Goal: a density of 2.474 g/cm³ (within 0.020 g/cm³) for BeAl (WC type), reached by changing the pressure. Calculations were done with LDA in Quantum ESPRESSO 7.5. The possible settings were 0, 4, 8, 12 and 16 GPa, and runs were restricted to these.

At 0 GPa, the first calculation gave 2.434 g/cm³.

Because pressure raises the density and the last result was too low, the next setting followed directly: 8 GPa. Its run gave 2.612 g/cm³.

With the target between the runs at 0 GPa and 8 GPa, we chose 4 GPa from the range between them. The result was 2.527 g/cm³.

No setting met the target. 0 GPa and 4 GPa are neighbours among the available settings and their results bracket 2.474 g/cm³, but neither was within the tolerance. The closest was 0 GPa, with 2.434 g/cm³. A straight line between the two results reaches the target at about 1.7 GPa.